Objective: find the pressure at which the lattice parameter a of MgSiAs2 (I-42d) reaches 5.902 Å within 0.002 Å. Each run is a PBEsol calculation in VASP. Runs are available only at the following settings: 0, 0.5, 1 and 2 GPa.

First run: setting 0 GPa, result 5.936 Å. As pressure usually shortens the lattice parameters, a value that is too high indicates on which side to continue. The next run uses 1 GPa and yields 5.917 Å. A straight line through the two most recent results crosses the target at approximately 1.79 GPa. Calculated at 2 GPa: 5.902 Å. This is within the tolerance, and the search ends.